Search over biaxial strain in the (001) plane for a target band gap in BaSn2PbO6 (Amm2)

At what biaxial strain in the (001) plane does the band gap of BaSn2PbO6 (Amm2) come to 0.394 eV, within 0.030 eV? To answer this, we ran calculations with PBE in Quantum ESPRESSO at a sequence of settings. The set of settings we were able to run comprises 0, +1, +2 and +3 % and nothing else.

We began at 0 % and obtained 0.606 eV. Since the first result was too high and had come from a setting at the edge of the range, every remaining candidate lay on a single side of it. The search moved to +2 %, and this run gave 0.327 eV.

Since the results at 0 % and +2 % bracket the target, the next run was placed at +1 %, in between, and gave 0.464 eV. The settings +1 % and +2 % are neighbours, and the target of 0.394 eV lies between their results, yet both miss it by more than the tolerance allows. The closest result came from +2 %, at 0.327 eV, and a linear interpolation suggests the target would be reached at about +1.5 %.